A crystal with a target substitution energy among germanium-doped crystals

The aim is to find which of 11 germanium-doped crystals has a substitution energy of 0.771 eV, within 0.100 eV. The substitution energy is calculated for one candidate at a time, with MACE-MPA-0 in MACE. The candidates are listed below together with their distance to the site's neighbours. Each value is taken from earlier calculations.

| candidate | crystal structure | defect | mean distance to neighbours (Å) |
|---|---|---|---|
| Hf3Si3N8 | C2 | Ge-doped, cell of 28 atoms | 1.96 |
| Si4SnC5 | Cm | Ge-doped, cell of 30 atoms | 2.00 |
| Pd5SnP | P4/mmm | Ge-doped, cell of 28 atoms | 2.83 |
| SiO2 | C2 | Ge-doped, cell of 24 atoms | 1.76 |
| ZnIn2SnAs4 | I-42m | Ge-doped, cell of 32 atoms | 2.59 |
| Al5As4P | R3m | Ge-doped, cell of 40 atoms | 2.48 |
| AlBN2 | P3m1 | Ge-doped, cell of 36 atoms | 1.84 |
| Si3Sn | P-3m1 | Ge-doped, cell of 32 atoms | 2.47 |
| GaAlP2 | R3m | Ge-doped, cell of 28 atoms | 2.40 |
| Al3BN4 | Cmc2_1 | Ge-doped, cell of 64 atoms | 1.88 |
| BAs | – | Ge-doped, sheet, cell of 32 atoms | 2.00 |

For germanium-doped crystals, earlier results link distance to the site's neighbours and substitution energy. Those with a larger distance to the site's neighbours mostly have a lower substitution energy. This relation guides the choice.

The search starts with Ge-doped SiO2, which gives 3.567 eV. Since the result lies above the target, a crystal with a larger distance to the site's neighbours is taken next: Ge-doped Pd5SnP, at 2.83 Å, which gives 0.621 eV. Being below the target, this calls for a candidate with a smaller distance to the site's neighbours. Ge-doped ZnIn2SnAs4, at 2.59 Å, gives 0.732 eV. The result meets the target of 0.771 eV within the tolerance. This crystal is the one sought, and the search ends after three runs.